### Locating a target mean nearest-neighbour distance among crystals of space group Cmmm

The aim was to find which of 14 crystals of space group Cmmm has a mean nearest-neighbour distance of 2.51 Å to within 0.03 Å. Candidates were calculated one after another with GPAW at the PBEsol level. Values of the mean atomic mass, available for all candidates beforehand, are collected below.

| candidate | mean atomic mass (u) |
|---|---|
| CrNi5 | 57.58 |
| Ge7SnSe4S4 | 66.95 |
| Co2NiPd | 70.74 |
| SnPb3Se4 | 132.02 |
| VPF | 33.64 |
| IrRu | 146.64 |
| CoRu | 80.00 |
| NbRu | 96.99 |
| TiCO4 | 20.65 |
| AgPd3 | 106.78 |
| NbMoSi4 | 50.20 |
| ZrHfCo4Si4 | 61.78 |
| ZrGa2 | 76.89 |
| Ba3SrSi8 | 60.36 |

Candidates were selected with the help of earlier results for crystals of space group Cmmm, which show that a higher mean atomic mass mostly coincides with a larger mean nearest-neighbour distance.

1. The first candidate was ZrHfCo4Si4, for which a mean nearest-neighbour distance of 2.35 Å was obtained.
2. This result is too low, so a crystal with a higher mean atomic mass was chosen next: CoRu, whose mean atomic mass is 80.00 u. It gave 2.51 Å.

With this value, the crystal sought was found, and no further candidates were examined.